To find the strain along [001] under uniaxial stress at which the mean nearest-neighbour distance of GaPt3 (Cu3Au type) comes to 2.7571 Å (within 0.0020 Å), I ran MACE-MPA-0 calculations in MACE 0.3.16. Runs were only possible at 0, +1.5, +3 and +4.5 %, so the answer is limited to those points.

The first run, at +4.5 %, gives 2.7423 Å.

With the first run at the end of the range already too low, the search could only move one way. Running +1.5 % gave 2.7717 Å.

A straight line through the last two runs reaches the target at about +3.0 %. The nearest available setting is +3 %, which gives 2.7565 Å.

That is within tolerance of the target, so the search stops here.